I used PET-OMAD-S in UPET 0.3.1 to find which of 14 crystals that contain ruthenium reaches a maximum zone-centre phonon frequency without LO shift of 144.44 cm⁻¹. The tolerance was 10.00 cm⁻¹, and each run covered one candidate.

From earlier calculations we have the mean nearest-neighbour distance for each candidate:

```
candidate   structure  mean nearest-neighbour distance (Å)
RhRu3            Cmcm                                 2.63
Pt2RuTe6         C2/m                                 2.66
CdRuBiP           R3m                                 2.59
Be2PtRu        P4/mmm                                 2.40
AlAgPtRu        F-43m                                 2.66
Nb2CuRu        P4/mmm                                 2.71
Al2CoRu        P4/mmm                                 2.52
TiNbRu6        P4/mmm                                 2.69
Zr2Nb2RuN5        R3m                                 2.18
IrRu           P4/mmm                                 2.68
CaRu2Ge2       I4/mmm                                 2.58
AgIrRu2          Pmmm                                 2.63
RuTeSe         Pmn2_1                                 2.51
LuRu        CsCl type                                 2.85
```

Earlier results for crystals that contain ruthenium show that those with a larger mean nearest-neighbour distance mostly have a lower maximum zone-centre phonon frequency without LO shift. I used that to choose among the candidates. I started with Al2CoRu, which gives 387.78 cm⁻¹. The result is above the target. I moved to a crystal with a larger mean nearest-neighbour distance, LuRu with 2.85 Å. It comes out at 148.83 cm⁻¹. This is the one. The search among the crystals stops here.